Here we look for a crystal among 12 films that contain potassium with an ionisation energy of 5.96 eV, within 0.10 eV, calculating the ionisation energy with PBEsol in GPAW 26.7.0 candidate by candidate. For each candidate, the band gap is known from earlier calculations:

| candidate | crystal structure | film | band gap (eV) |
|---|---|---|---|
| K2GeF6(10-10) | P-3m1 | 9.7 Å | 6.020 |
| K2BrCl(11-20) | R-3m | 6.8 Å | 3.903 |
| K4TeSe(11-20) | R-3m | 11.1 Å | 1.829 |
| KH(110) | rock salt | 4.0 Å | 2.552 |
| K2S3(100) | Cmc2_1 | 14.3 Å | 1.308 |
| KNa2Cl3(010) | Immm | 11.8 Å | 4.961 |
| K5Br2Cl3(100) | Immm | 4.5 Å | 4.433 |
| KAgBr2(10-10) | P-3m1 | 3.7 Å | 2.271 |
| K4HgP2(11-20) | R-3m | 11.2 Å | 0.660 |
| KTlCl2(10-10) | P-3m1 | 3.7 Å | 3.339 |
| KCl(110) | CsCl type | 10.6 Å | 4.351 |
| K4NiPtH4(110) | P4/mmm | 5.7 Å | 0.390 |

The choice here is guided by earlier results for films that contain potassium, where a larger band gap has mostly come with a higher ionisation energy.

Starting with K2S3(100), the calculation gives 4.74 eV. That is below the target. Next comes KH(110), with a larger band gap of 2.552 eV, and it gives 3.49 eV. The result for KH(110) moved away from the target, against the rule of thumb, so the band gap is not all that counts. The search goes on. Since the result is below the target, a crystal with a larger band gap comes next. KNa2Cl3(010), at 4.961 eV, gives 6.43 eV. From a straight line through the last two points, the target corresponds to a band gap of roughly 4.576 eV. Among the remaining crystals, K5Br2Cl3(100) with 4.433 eV comes closest. It gives 5.95 eV. That is close enough to 5.96 eV, which makes this the crystal the search was after.